We search for the biaxial strain in the (001) plane that sets the volume per atom of HfPtSi (half-Heusler) to 18.646 Å³ within 0.030 Å³. Each run uses PBEsol in GPAW. Calculations are available only at -1.2, 0, +1.2 and +2.4 %.

The first run, at 0 %, gives 18.434 Å³. The current result is too low. It is known that stretching a crystal usually gives it more volume. This points to +2.4 %, which yields 18.831 Å³. A linear estimate from the last two runs points to about +1.3 %. We run the closest available setting, +1.2 %. This yields 18.627 Å³. The search is complete after three runs, as this result lies within the tolerance.